## Screening crystals of space group P-3m1 by volume per atom

Calculations with PBE+D3(BJ), run in VASP, are used here to find which of 9 crystals of space group P-3m1 has a volume per atom of 25.78 Å³, within a tolerance of 0.40 Å³, testing one candidate at a time.

The mean atomic mass of every candidate is already known and is listed in the table below.

| candidate | mean atomic mass (u) |
|---|---|
| NbSn2S6 | 58.1 |
| Ge2Se3S | 69.0 |
| HfMoSe4 | 98.4 |
| Nb2TeS3 | 68.3 |
| GaTlSeS | 96.3 |
| Zn2Au2O5 | 67.2 |
| GaTlTeSe | 120.2 |
| GaInTe2 | 109.9 |
| K3BrCl2 | 44.7 |

Among crystals of space group P-3m1, a higher mean atomic mass has mostly gone together with a larger volume per atom in earlier results, and the search makes use of this.

The first candidate is Ge2Se3S, whose volume per atom comes out at 21.55 Å³. The result is below the target. Turning to a crystal with a higher mean atomic mass, we pick GaTlSeS (96.3 u) and get 25.71 Å³. The target of 25.78 Å³ has now been reached closely enough, and this crystal ends the search after two runs.